SevenNet-l3i5+D3(BJ) calculations in SevenNet, one candidate at a time, are used to find which of 9 aluminium interstitials has a defect formation energy of 1.52 eV to within 0.02 eV.

Known maximum shifts of a host atom of the candidates, from earlier calculations:

| candidate | crystal structure | defect | max. shift of a host atom (Å) |
|---|---|---|---|
| Al2S3 | R-3c | Al interstitial, cell of 31 atoms | 0.326 |
| GaAlN2 | Cm | Al interstitial, cell of 37 atoms | 1.291 |
| NbAlPb2O6 | P4/mmm | Al interstitial, cell of 31 atoms | 0.312 |
| AlGaS3 | C2/m | Al interstitial, cell of 31 atoms | 1.991 |
| Al4GaSb2As3 | R3m | Al interstitial, cell of 31 atoms | 0.160 |
| AlP | wurtzite | Al interstitial, cell of 37 atoms | 0.183 |
| Al4CdP4Se | R3m | Al interstitial, cell of 41 atoms | 0.268 |
| AlInAsP | Pmm2 | Al interstitial, cell of 33 atoms | 0.101 |
| AlGa3As2P2 | P3m1 | Al interstitial, cell of 33 atoms | 2.531 |

In earlier results for aluminium interstitials, maximum shift of a host atom and defect formation energy mostly move in opposite directions: a larger maximum shift of a host atom goes with a lower defect formation energy. The next candidate is chosen on that basis.

1. The search starts at the Al interstitial in Al4CdP4Se, which gives a defect formation energy of 2.02 eV.
2. The result is too high. Moving to a larger maximum shift of a host atom, the Al interstitial in Al2S3 at 0.326 Å gives 1.63 eV.
3. Too high, so a crystal with a larger maximum shift of a host atom is next: the Al interstitial in GaAlN2 (maximum shift of a host atom 1.291 Å). It gives 6.12 eV.
4. The rule of thumb fails for the Al interstitial in GaAlN2: its result moved away from the target. So maximum shift of a host atom is not the only factor. The search goes on. To bring the value down, the Al interstitial in AlGa3As2P2 is chosen for its larger maximum shift of a host atom (2.531 Å). Result: 1.51 eV.

The result is close enough to 1.52 eV, and the search ends with this crystal.